Among 9 sheets that contain tellurium, we looked for an ionisation energy of 5.19 eV to within 0.02 eV, calculating one candidate at a time with PBE+D3(BJ) in GPAW 26.7.0.

From earlier calculations we had the following values of band gap for the candidates.

| candidate | form | band gap (eV) |
|---|---|---|
| SbAsTe2Se | single layer | 0.74 |
| BiSb3Te6 | 3 layers | 0.30 |
| Bi2Te2Se | parallel, Te over Bi | 0.61 |
| Mo2TeS3 | single layer | 1.48 |
| BiSb3Te5Se | 2 layers | 0.36 |
| Bi4Te4SeS | 2 layers | 0.53 |
| Bi5SbTe9 | 2 layers | 0.51 |
| Ga5InTe6 | 2 layers | 1.19 |
| InTe | parallel, Te over In | 1.02 |

Earlier results for sheets that contain tellurium showed that those with a larger band gap mostly have a higher ionisation energy. This guided the choice of candidates. First calculated was BiSb3Te6, with an ionisation energy of 4.64 eV. This was too low, so a crystal with a larger band gap came next: Ga5InTe6, whose band gap is 1.19 eV. It gave 4.91 eV. The result fell short of the target, so we went to Mo2TeS3, whose band gap of 1.48 eV is larger. It gave 5.32 eV. The search ended without a match. Based on the results so far and the rule that guided the search, the wanted crystal should have had a band gap between 1.19 eV and 1.48 eV, but none of the untried candidates fell in that range. The closest result was that of Mo2TeS3, at 5.32 eV.